I look among 14 point defects in crystals that contain silicon for one with a maximum gap near the Fermi level of 1.78 eV within 0.10 eV, calculating each candidate in turn with PBE in GPAW.

The change in volume per atom of each candidate is known from earlier calculations and is listed below.

```
candidate  crystal structure                                                                defect  change in volume (%)
Ni2SiO4               spinel                                            Al-doped, cell of 28 atoms                −0.437
SiGe3O8                 P2/m                                                               6.25% F                 3.844
MgSiO3                  Imm2                                                                25% Al                 2.692
BaNa2Si4                Ima2                                            Sr-doped, cell of 28 atoms                −1.456
Si7Ge                  P-43m                                             B-doped, cell of 64 atoms                −1.673
Si5Ge3                    Cm                                            Ga-doped, cell of 32 atoms                 0.174
SiC7                   P-43m                                             B-doped, cell of 32 atoms                 0.777
TiPtSi          half-Heusler                                                              12.5% Mn                −0.150
Si9Ge                    R3m                                            As-doped, cell of 30 atoms                 0.150
SiC                   P6_3mc  Sb-doped, +1.2% biaxial strain in the (0001) plane, cell of 32 atoms                 0.979
Hf2SiGeO8                I-4                                            In-doped, cell of 24 atoms                 1.804
Si5Ge2Sn                 R3m                                            Sb-doped, cell of 32 atoms                −0.163
Si5SnC6                 P3m1                                            Ga-doped, cell of 36 atoms                 1.142
Si3C5                  P-43m                                             N-doped, cell of 32 atoms                −3.219
```

In earlier results for point defects in crystals that contain silicon, the maximum gap near the Fermi level mostly rises with the change in volume per atom, so a larger change in volume per atom points to a larger maximum gap near the Fermi level. I picked candidates on that basis. My first calculation is for Sb-doped Si5Ge2Sn and gives 0.21 eV. Too low, so next comes In-doped Hf2SiGeO8 with a larger change in volume per atom of 1.804 %, giving 3.64 eV. The last two results, joined by a straight line, suggest a change in volume per atom of about 0.737 %. I take B-doped SiC7 (0.777 %) as the nearest candidate left and get 1.85 eV. This is the crystal I was looking for.